## Finding a crystal of chosen electron affinity among films that contain tellurium

Among 8 films that contain tellurium, the task is to find a crystal whose electron affinity is 2.72 eV to within 0.03 eV. The electron affinity is calculated with PBE+D3, in VASP 6.6.1, candidate by candidate. Structures come from an earlier relaxation with PBEsol.

The table sets out the band gap of every candidate, as known from earlier calculations.

| candidate | crystal structure | film | band gap (eV) |
|---|---|---|---|
| Zn2CdTe2Se(11-20) | P3m1 | 8.5 Å | 1.7 |
| Cd5TeSe2S2(100) | I-4m2 | 8.6 Å | 1.1 |
| ZnSnTeC(11-20) | R3m | 7.6 Å | 0.5 |
| HgZnTe2(11-20) | R3m | 4.4 Å | 1.7 |
| MgZnHgTe3(11-20) | P3m1 | 6.7 Å | 1.5 |
| InAuTe2(11-20) | R3m | 9.1 Å | 0.8 |
| BaTe3(100) | P-42_1m | 15.8 Å | 0.9 |
| TeO2(001) | P4_32_12 | 7.4 Å | 3.5 |

Earlier results for films that contain tellurium show that those with a larger band gap mostly have a smaller electron affinity, which guides the choice. The search starts with Cd5TeSe2S2(100), which gives 4.21 eV. The last result is too high, so a crystal with a larger band gap comes next: TeO2(001), at 3.5 eV. It gives 2.71 eV. The result is close enough to the target, and the search among crystals stops here.